Which crystal, of 10 crystals that contain germanium, reaches a mean nearest-neighbour distance of 2.428 Å, within 0.020 Å? Candidates are calculated singly with SCAN in VASP 6.6.1. Candidates with their known mean atomic mass:

| candidate | mean atomic mass (u) |
|---|---|
| CdGeAsP (I2_12_12_1) | 72.7 |
| Si4Ge2PbC3 (I-4m2) | 50.1 |
| NbGeAsO6 (P312) | 37.4 |
| Mo3Ge (Pm-3n) | 90.1 |
| Ge5PbC2 (P3m1) | 74.3 |
| GeO2 (I4_1/amd) | 34.9 |
| SiGeSn2O8 (Pmmm) | 38.8 |
| Si3Ge2Sn3 (Cm) | 73.2 |
| SiGe2Sn (P-4m2) | 73.0 |
| Co2NiPtSi2Ge2 (Pmm2) | 71.6 |

For crystals that contain germanium, earlier results link a higher mean atomic mass to a larger mean nearest-neighbour distance in most cases, which helps pick the next candidate.

The search starts with Si3Ge2Sn3, which gives 2.514 Å. Since the value is too high, Co2NiPtSi2Ge2 is tried next for its lower mean atomic mass of 71.6 u. It gives 2.361 Å. Too low. Next comes SiGe2Sn, with a higher mean atomic mass of 73.0 u. Result: 2.485 Å. The last result is too high. A lower mean atomic mass points to CdGeAsP (72.7 u), which gives 2.429 Å. This crystal meets the target of 2.428 Å, and the search ends after four runs.